This workflow searches 11 crystals of space group P4/mmm for one whose longitudinal speed of sound equals 5.419 km/s to within 0.100 km/s, calculating candidates one after another with PET-OMat-S in UPET. The table below gives the mean atomic mass of each candidate, which is available before the search begins.

```
candidate,mean atomic mass (u)
NiAgRu2,92.18
Fe2Ni2Pt5Si,123.26
BaZrAl2O6,37.85
AgMo3,98.93
TaRh6W,122.78
Sr2NbAlO6,39.11
Al5Fe3,37.81
MnFeNi4Pd2,69.80
Al2CoRu,53.49
TiRu2W,108.46
Mn2NiPd,68.75
```

Since, among crystals of space group P4/mmm, the longitudinal speed of sound has mostly been lower where the mean atomic mass is higher, the workflow takes this into account when choosing the next candidate.

1. The first calculation, for Al5Fe3, yields 7.586 km/s.
2. Since the result lies above the target, a crystal with a higher mean atomic mass is taken next: AgMo3, at 98.93 u, which gives 4.831 km/s.
3. A straight line through the last two results puts the target at a mean atomic mass of about 85.89 u. Of the remaining candidates, NiAgRu2 comes closest with 92.18 u, and it gives 5.231 km/s.
4. The result falls short of the target, so the search moves to MnFeNi4Pd2, whose mean atomic mass of 69.80 u is lower. It gives 5.457 km/s.

After four runs, MnFeNi4Pd2 gives 5.457 km/s, close enough to 5.419 km/s to end the search.